# Finding the biaxial strain in the (010) plane that gave Ca2TiPtO6 (C2/m) a set in-plane stress

Aim of this series: the biaxial strain in the (010) plane giving Ca2TiPtO6 (C2/m) an in-plane stress of 3.8 GPa within 0.4 GPa, found from runs with MACE-MPA-0+D3(BJ) in MACE 0.3.16. Settings available for the runs: -1, -0.5, +0.5 and +1 %. Nothing in between could be run.

The series began at +0.5 %, with a result of 1.9 GPa. So far the result was too low. It is known that more stretching needs more tensile stress. On that basis +1 % was chosen next. It gave 3.7 GPa. That met the target within the tolerance. The search was closed after two runs.